### Reaching a target volume per atom in SiO2 (P6_222) by varying the biaxial strain in the (0001) plane

Goal: a volume per atom of 13.81 Å³ for SiO2 (P6_222), within 0.02 Å³, by choosing the biaxial strain in the (0001) plane. Method: BKS, run in LAMMPS. Runs are available only at -2, -1, 0, +1 and +2 %.

At −2 %, the first run yields 13.60 Å³.

At this point the value is too low. A known fact helps here: stretching a crystal usually gives it more volume. It points the search toward 0 %. The value for 0 % is 13.81 Å³.

That result is close enough to the target of 13.81 Å³. The search stops here.